Crystals of space group P4/mmm that contain nitrogen screened by shear modulus

With PET-OMat-S in UPET 0.3.1, 9 crystals of space group P4/mmm that contain nitrogen are calculated one at a time until a shear modulus within 3.00 GPa of 64.65 GPa is found. Values of formation energy from earlier calculations are given for all candidates in the table below.

| candidate | formation energy (eV/atom) |
|---|---|
| TiVN2 | -1.39 |
| Mg6SbPN2 | -0.68 |
| Sr6SbPN2 | -0.87 |
| Mg6Zn2BN | -0.04 |
| Ti2SnBrN3 | -0.65 |
| CeHfN2 | -1.55 |
| Ti2PN | -1.03 |
| Lu3InN4 | -1.39 |
| Ca6SbPN2 | -1.08 |

The choice is guided by earlier results for crystals of space group P4/mmm that contain nitrogen: in most of them, a higher formation energy is accompanied by a lower shear modulus.

The first candidate is TiVN2, and its shear modulus comes out at 156.09 GPa. Too high. Moving to a higher formation energy, the search takes Mg6Zn2BN, whose formation energy is -0.04 eV/atom, and obtains 33.46 GPa. Since the value lies below the target, Ti2SnBrN3 is chosen for its lower formation energy of -0.65 eV/atom. Its result is 73.98 GPa. No crystal was found to meet the target of 64.65 GPa. According to the rule governing the search and the values obtained so far, the required formation energy lies between -0.65 eV/atom and -0.04 eV/atom, and none of the untried candidates lies within that span. Closest recorded value: 73.98 GPa, for Ti2SnBrN3.